## Finding a crystal with a set effective hole mass among crystals that contain selenium

The question in this part is which of 8 crystals that contain selenium has an effective hole mass of 0.284 mₑ, within 0.009 mₑ, where the effective hole mass is calculated for one candidate at a time with SCAN in GPAW. For the structures, I used geometries that had been relaxed earlier with r2SCAN+D3(BJ).

The band gap of each candidate is already known from earlier calculations and is listed in the table below.

| candidate | structure | band gap (eV) |
|---|---|---|
| Ga4Se3S | Cm | 1.511 |
| GaIn3TeSeS2 | P3m1 | 0.888 |
| Al2SeS | Cm | 1.771 |
| Hf3Se5S | R3 | 0.871 |
| In2SeS | Cm | 1.397 |
| Ga2TeSe | P6_3mc | 0.825 |
| GaIn3Se2S2 | P3m1 | 1.022 |
| W4Se3S5 | Pm | 1.078 |

For crystals that contain selenium, earlier results indicate that a larger band gap usually goes together with a larger effective hole mass. This helped in deciding which candidate to try. The first calculation was done for Ga2TeSe, and the result is 0.268 mₑ. The value is below the target, so the search moves to a candidate with a larger band gap. This is GaIn3TeSeS2, whose band gap is 0.888 eV, and it gives 0.279 mₑ. This is close enough to the target of 0.284 mₑ, so this crystal is the one that was sought, found after two runs.